Screening crystals of space group C2 by density

Among 13 crystals of space group C2, we look for one with a density of 1.440 g/cm³ within 0.300 g/cm³, calculating the density with PET-OMat-S in UPET for one candidate at a time. For all candidates, the mean atomic mass is known in advance, as the following table shows.

```
candidate     mean atomic mass (u)
Zn5Se2S3                     58.10
ZrSiGe2O8                    32.71
Li6HS2Cl                     14.22
TiVSi3Ge                     42.62
Ga2In4As5N                   82.28
Co6AsP                       57.44
V4Si7Ge                      39.42
Au4N3Cl3                     93.63
Cd4Bi6ICl                   155.49
Na6HS2Cl                     23.85
Zn5Te2S3                     67.83
Hf2Nb4B5                     71.15
Sc2Al2GaInN6                 34.37
```

Among crystals of space group C2, a higher mean atomic mass mostly goes with a higher density, according to earlier results. The search uses this to pick the next candidate. The search starts at Au4N3Cl3, whose density is 7.830 g/cm³. The value exceeds the target, so we move to Li6HS2Cl, whose mean atomic mass of 14.22 u is lower. It gives 1.379 g/cm³. This crystal meets the target of 1.440 g/cm³, and the search stops.